## Adjusting the strain along [100] under uniaxial stress to reach a target volume per atom in CaNb2PbO6 (Amm2)

Here we search for the strain along [100] under uniaxial stress that gives CaNb2PbO6 (Amm2) a volume per atom of 12.556 Å³, to within 0.010 Å³. The calculations are done with PBEsol, using VASP. We cannot choose any setting we like here. The only ones we can run are -4.5, -3, -1.5 and 0 %.

The search starts at 0 %, where the result is 12.704 Å³. The value so far is too high. We know that stretching a crystal usually gives it more volume, so the next setting should lie on the side this points to. We try -1.5 %, which gives 12.634 Å³. If we draw a straight line through the last two results, it meets the target at roughly -3.2 %. We take the closest available setting, -3 %, and get 12.559 Å³. This is within the tolerance, so we stop. In total the search needed three runs.